# The share of Te replaced by Se at which CdTe (zinc blende) attains a chosen entropy at 298 K

We ask at which share of Te replaced by Se the entropy at 298 K of CdTe (zinc blende) reaches 47.49 J/(K·mol of atoms), within 0.20 J/(K·mol of atoms), and answer this with PBEsol calculations in VASP. Runs are available at 0, 25, 50, 75 and 100 % and at no other settings.

The first run, at 100 %, gives 43.02 J/(K·mol of atoms). Because the first run was already at a limit of the range and came out too low, the remaining choices all fall on one side. 75 % was next in line and produced 44.28 J/(K·mol of atoms).

A straight line through the last two runs reaches the target at about 11 %. The nearest available setting is 0 %, which gives 47.44 J/(K·mol of atoms). This is within the tolerance of the target value, so the search ends here after three runs.